Out of 12 crystals that contain nitrogen, one is sought whose Young's modulus equals 202.7 GPa within 6.0 GPa. The Young's modulus is computed candidate by candidate with SevenNet-0 in SevenNet 0.13.0. For each candidate, earlier calculations provide the volume per atom. They are summarised below.

| candidate | volume per atom (Å³) |
|---|---|
| NbN (wurtzite) | 13.412 |
| Zr2Hf2NbN5 (C2/m) | 11.842 |
| Ta2NbN3 (P-6) | 11.649 |
| NbN (WC type) | 11.088 |
| SiGe4SnN8 (P1) | 11.921 |
| Zr2SeN (R-3m) | 16.295 |
| Sc6GaN7 (C2/m) | 11.215 |
| HfNb5N6 (C2/m) | 11.101 |
| CrW3C2N2 (Fmm2) | 10.095 |
| Zr2HfTi3N6 (C2/m) | 10.886 |
| TiMoN (R3m) | 11.717 |
| Zr3TiNb2N6 (C2/m) | 11.534 |

Earlier work on crystals that contain nitrogen links the volume per atom to the Young's modulus inversely. Where the volume per atom is larger, the Young's modulus mostly falls. This guides the selection. The search starts with Zr2Hf2NbN5, which gives 257.5 GPa. The value exceeds the target, so the search moves to a larger volume per atom. The next candidate, NbN (wurtzite), has 13.412 Å³. It yields 112.8 GPa. Drawing a straight line through the two latest results gives a volume per atom of roughly 12.437 Å³. Among those left, SiGe4SnN8 lies nearest, at 11.921 Å³. It yields 205.4 GPa. With this result the sought crystal is found. The search is complete.